**Thickness of a film with (11-20) faces required for a given band gap of CdZnS2 (P3m1)**

For CdZnS2 (P3m1), the thickness of a film with (11-20) faces is sought at which the band gap equals 2.28 eV within 0.03 eV. All runs use PBEsol in Quantum ESPRESSO 7.5. Of all possible settings, only 3.9, 5.9, 7.9 and 9.8 Å are covered by calculations.

The first run, at 9.8 Å, gives 1.94 eV.

Too low a value at the very first setting, which lies at one end of the range, leaves settings on one side only. Of these, 5.9 Å is tried next and gives 2.26 eV.

Here the result is close enough to 2.28 eV to fall within the tolerance, which ends the search.